For GaAl3N4 (P-43m), the biaxial strain in the (001) plane giving a density of 3.971 g/cm³, within 0.007 g/cm³, is located through WC calculations in Quantum ESPRESSO. Calculations can be set up at -2, -1, 0, +1 and +2 % and at no other settings.

A first calculation at 0 % yields 3.991 g/cm³. The current value is too high, and stretching a crystal usually lowers its density. The search therefore moves to +1 %. The result there is 3.957 g/cm³. Look at 0 % and +1 %. No other setting lies between them. The target of 3.971 g/cm³ falls between their results. But both results miss the tolerance. So the search ends with +1 % as the closest, at 3.957 g/cm³. Drawing a straight line between the two results gives about +0.6 %.